### Finding the biaxial strain in the (0001) plane that gives Nb5MoN6 (P-6m2) its target strain normal to the plane

This part of the work searches over biaxial strain in the (0001) plane for Nb5MoN6 (P-6m2) until its strain normal to the plane matches -0.569 % to within 0.070 %, using PBEsol calculations in VASP 6.6.1. We can carry out the calculations at -1.6, -0.8, +0.8 and +1.6 %, and at no other settings.

At -1.6 %, the starting point, the result is 0.765 %. So far the result is too high. Since a crystal that is stretched in a plane usually gets thinner across it, we moved to +0.8 % next, and that gave -0.312 %.

From the last two points, a straight line hits the target at roughly +1.37 %. The closest setting on offer is +1.6 %, with a result of -0.601 %. We are now within the tolerance of the target, so no further runs are needed. In total the search took three runs.